**ZrTiSnPbO6 (Imm2): matching a target in-plane stress by varying the biaxial strain in the (001) plane**

We searched for the biaxial strain in the (001) plane that gave ZrTiSnPbO6 (Imm2) an in-plane stress of −2.007 GPa, within 0.400 GPa. The calculations used PET-OMAD-S in UPET. We could run the calculations at -2.4, -1.2, +1.2 and +2.4 % and at no other settings.

We started at −2.4 %. The result was −2.981 GPa. We had a value that was too low. The physics was clear: more stretching needs more tensile stress. So −1.2 % came next. Its result was −1.962 GPa. The result was close enough to the target of −2.007 GPa. The search ended after two runs. By interpolation, exactly −2.007 GPa corresponded to about −1.25 %.